**Target minimum direct gap of AlIn3P4 (P-43m) and the biaxial strain in the (001) plane that yields it**

We search for the biaxial strain in the (001) plane at which the minimum direct gap of AlIn3P4 (P-43m) reaches 0.749 eV within 0.020 eV, using PBE calculations in CP2K 2026.2. The available settings are limited to -2.4, -1.2, 0, +1.2 and +2.4 %.

A first run at 0 % gives a value of 1.008 eV. The result lies above the target, so we probe +1.2 % to see which way the value moves. This run gives 0.871 eV. A linear estimate from the last two runs places the target near +2.3 %. We run the closest available setting, +2.4 %, and obtain 0.739 eV. The search therefore ends after three runs, since the result falls within the tolerance.